Screening crystals that contain palladium for a chosen elastic constant C33

We have 15 crystals that contain palladium, and we want the one whose elastic constant C33 comes to 173.03 GPa, give or take 7.00 GPa. Each candidate gets its own PET-OMat-S calculation in UPET 0.3.1.

We start from what earlier calculations tell us about the formation energy of each candidate:

| candidate | structure | formation energy (eV/atom) |
|---|---|---|
| LuPd2 | I4/mmm | -0.8407 |
| Cu3Pd3Sn2 | R3m | -0.2476 |
| InPd2Sb | P4/mmm | -0.3588 |
| NiPdSiGe | P4mm | -0.3256 |
| FeCo2Pd | P4mm | 0.0136 |
| CoNi4Pd5 | P-6m2 | 0.0835 |
| Pd2Pt2SiGe | P-6m2 | -0.3554 |
| In3Pd3Sn2 | R3m | -0.2519 |
| PdPtTe2 | P-3m1 | -0.3054 |
| CoPdSn2 | P-3m1 | -0.2761 |
| VPdSi | P-62m | -0.4796 |
| Co3Pd3Sb2 | P4mm | -0.1159 |
| FePd | R-3m | -0.0019 |
| CoNiPdPtSi8 | R3m | -0.3528 |
| Ti4PdSi | P-6m2 | -0.4632 |

For crystals that contain palladium, earlier results suggest that a higher formation energy mostly goes with a higher elastic constant C33. That tells us which candidate to try. We begin with Cu3Pd3Sn2. The calculation gives 196.64 GPa. The result exceeds the target. The next choice, NiPdSiGe, has a lower formation energy of -0.3256 eV/atom and gives 240.97 GPa. NiPdSiGe doesn't follow the rule of thumb, since its result lies further from the target. So there is more to it than the formation energy. Since the value is too high, we choose VPdSi, which has a lower formation energy of -0.4796 eV/atom. The calculation yields 176.41 GPa. This is the one, so we stop the search here.